We ask which of 10 crystals of space group Fd-3m has a formation energy of −0.2981 eV/atom, within 0.0700 eV/atom. We compute the formation energy for one candidate at a time with PBE in the unnamed code.

The table gives the mean nearest-neighbour distance of the candidates, taken from earlier calculations.

\begin{tabular}{lr}
\hline
candidate & mean nearest-neighbour distance (Å) \\
\hline
Ta2C & 2.186 \\
CsTe2O6 & 2.142 \\
In2Si2O7 & 1.885 \\
Ge2C & 2.201 \\
CsSe2O6 & 2.022 \\
LiTe2O6 & 2.127 \\
La2Zr2O7 & 2.179 \\
FeCoSi4 & 2.327 \\
SnSe2 & 2.751 \\
SnS2 & 2.603 \\
\hline
\end{tabular}

The choice of candidates follows a trend in earlier results for crystals of space group Fd-3m. There, a larger mean nearest-neighbour distance mostly comes with a higher formation energy.

1. The search begins with LiTe2O6. Its formation energy is −0.9323 eV/atom.
2. Since the value is below the target, we try FeCoSi4, with a larger mean nearest-neighbour distance of 2.327 Å. This gives −0.3654 eV/atom.

This crystal is therefore the one sought, and the search ends.